The question for Cu (fcc) is at which share of Cu replaced by V its distance to the site's neighbours reaches 2.5174 Å, within 0.0020 Å. We are answering it with r2SCAN+rVV10 calculations in the unnamed plane-wave code. The available settings are 0, 3.7, 6.25 and 12.5 %, and nothing in between can be run.

The first run, at 3.7 %, gives 2.5482 Å.
Since the value is too high and one run can't show the direction, we checked 0 % as well, which gives 2.5174 Å.
This is close enough to the target of 2.5174 Å, and we stop after two runs.